The question is at which thickness of a film with (110) faces the density of states near the Fermi level of MnNi (CsCl type) comes to 0.782 states/eV per atom, within 0.008 states/eV per atom. The runs use PBEsol in VASP 6.6.1. The choice of setting is limited to 6.1, 8.1, 10.1 and 12.2 Å.

The first run, at 10.1 Å, gives 0.648 states/eV per atom.

Below the target. One point gives no direction. Second run at 12.2 Å: 0.636 states/eV per atom.

The last step went the wrong way. The next run is at 8.1 Å, on the other side. It gives 0.649 states/eV per atom.

Not far enough yet. Going further, to 6.1 Å, gives 0.786 states/eV per atom.

This matches 0.782 states/eV per atom within the tolerance. The search stops after four runs.